## Finding the share of P replaced by As that gives CaHgP (P-62m) the wanted lattice parameter c

At which share of P replaced by As does the lattice parameter c of CaHgP (P-62m) reach 4.1246 Å, within 0.0050 Å? We answer this with calculations using PET-MAD-S 1.6 in UPET. The available settings are 0, 33.3, 66.7 and 100 %, and runs can only be done at these values.

At 0 %, the first calculation gives 4.1102 Å. Here is what we know so far: the first run used the end of the range, and its value is too low. The remaining settings all lie on one side of it. Trying 66.7 % next, we get 4.1605 Å. With a straight line through the two latest results, we expect the target near 19 %. The nearest setting we have is 33.3 %, and there we get 4.1260 Å. So the answer is 33.3 %, where the value is 4.1260 Å. That took three runs in all.